Objective: the biaxial strain in the (0001) plane at which WS2 (P6_3/mmc) has a strain normal to the plane of 0.823 %, to within 0.080 %. Method: LDA as implemented in SIESTA. Calculations are available only at the following settings: -2, -1, +1 and +2 %.

The first run, at +2 %, gives −0.763 %.

It is known that a crystal that is stretched in a plane usually gets thinner across it. As the value so far is too low, the search moves to +1 %, which gives −0.373 %.

The linear estimate is −2.1 %. The nearest setting, −2 %, is calculated next and gives 0.807 %.

This lies within the tolerance, and the search ends.

The runs, in chronological order, are summarized in the following table.

| strain (%) | normal strain (%) |
|---|---|
| 2 | −0.763 |
| 1 | −0.373 |
| −2 | 0.807 |